The task is to find a crystal among 11 platinum-doped crystals whose change in volume per atom is 1.76 %. A deviation of 0.05 % is allowed. We calculate one candidate after another with PBE in VASP.

The table below lists the distance to the site's neighbours of each candidate from earlier calculations.

```
candidate   crystal structure                      defect  mean distance to neighbours (Å)
CuAu7                   Fm-3m  Pt-doped, cell of 32 atoms                           2.9352
TiAl4Cu                 I-4m2  Pt-doped, cell of 24 atoms                           2.7931
AlNi                CsCl type  Pt-doped, cell of 32 atoms                           2.5832
NiCu                  WC type  Pt-doped, cell of 36 atoms                           2.5769
SrCo2As2               I4/mmm  Pt-doped, cell of 25 atoms                           2.5031
LaNi2P2                I4/mmm  Pt-doped, cell of 25 atoms                           2.4401
SrCaCu2Sb2              P-3m1  Pt-doped, cell of 24 atoms                           2.6630
LaRu2             cubic Laves  Pt-doped, cell of 24 atoms                           2.7800
HfIr3              Cu3Au type  Pt-doped, cell of 32 atoms                           2.8154
Ru                        hcp  Pt-doped, cell of 36 atoms                           2.7201
LaPd2As2               I4/mmm  Pt-doped, cell of 25 atoms                           2.5581
```

Earlier results for platinum-doped crystals show a trend. Those with a larger distance to the site's neighbours mostly have a smaller change in volume per atom. We use this to choose the next candidate. We start with Pt-doped TiAl4Cu. The result is 0.34 %. Too low. We move to a smaller distance to the site's neighbours and choose Pt-doped LaNi2P2 (2.4401 Å). The result is 1.75 %. This is the crystal we were looking for. The search stops here.